Finding the thickness of a film with (110) faces that gives ZnO (zinc blende) a set band gap

Task: find the thickness of a film with (110) faces at which the band gap of ZnO (zinc blende) reaches 1.241 eV within 0.020 eV, using PBE calculations in CP2K. The available settings are 4.9, 6.5, 8.2 and 9.8 Å, and no others.

The first run, at 9.8 Å, gives 1.162 eV. Since the first run, at an end setting, already gave a value that is too low, only one side is left. Next: 6.5 Å, giving 1.375 eV. The target lies between the results at 6.5 Å and 9.8 Å, so 8.2 Å comes next and gives 1.250 eV. The result is close enough to 1.241 eV, so the search is complete after three runs.